Question: at which share of S replaced by Se does the mean nearest-neighbour distance of LiSbS2 (P2_1/m) reach 2.6192 Å, within 0.0070 Å? Calculations with PW91 in SIESTA are used to answer it. Runs are available only at 0, 25, 50, 75 and 100 %.

Starting at 75 % yields 2.6695 Å. That is too high, and one run does not show which way to go. A second run at 100 % gives 2.7018 Å.

The next setting comes from a straight line through the last two runs, which hits the target at roughly 36 %. Nearest available is 25 %, with 2.5976 Å. On a linear estimate the target lies at about 41 %. Running at the nearest available setting, 50 %, yields 2.6315 Å. The search ends without a match. The target of 2.6192 Å lies between the results for 25 % and 50 %, two neighbouring settings, but neither is within tolerance. The closest is 50 %, with 2.6315 Å. A straight line between the two results reaches the target at about 41 %.

The table below gives every run from this memo, in order of execution.

```json
[
  {"share replaced (%)": 75, "mean nearest-neighbour distance (Å)": 2.6695},
  {"share replaced (%)": 100, "mean nearest-neighbour distance (Å)": 2.7018},
  {"share replaced (%)": 25, "mean nearest-neighbour distance (Å)": 2.5976},
  {"share replaced (%)": 50, "mean nearest-neighbour distance (Å)": 2.6315}
]
```